Using MACE 0.3.16 with MACE-MPA-0, several runs were made to find the biaxial strain in the (010) plane at which W2MoN3 (Amm2) has an in-plane stress of 23.15 GPa, allowing a difference of 3.00 GPa. Calculations can only be carried out at the following settings: -3, -1.5, +1.5 and +3 %.

The search starts at -1.5 %, where the result is -13.20 GPa. Because more stretching needs more tensile stress, and the value at this point is too low, it makes sense to move to +3 %. This run gave 22.26 GPa. With this value inside the tolerance, the search is finished.